# Finding the biaxial strain in the (001) plane that gives Ga2SbAs (P-4m2) a desired volume per atom

For Ga2SbAs (P-4m2), we searched for the biaxial strain in the (001) plane that brings the volume per atom to 27.3 Å³, allowing a deviation of 0.1 Å³, using MACE-MPA-0 as implemented in MACE. Runs are available at -2.4, -1.2, 0, +1.2 and +2.4 % and at no other settings.

Beginning at 0 %, we find 26.7 Å³.

The value so far is too low. Since stretching a crystal usually gives it more volume, the next run moved to +2.4 %, which gave 27.3 Å³.

This meets the target of 27.3 Å³ within the tolerance, which concludes the search.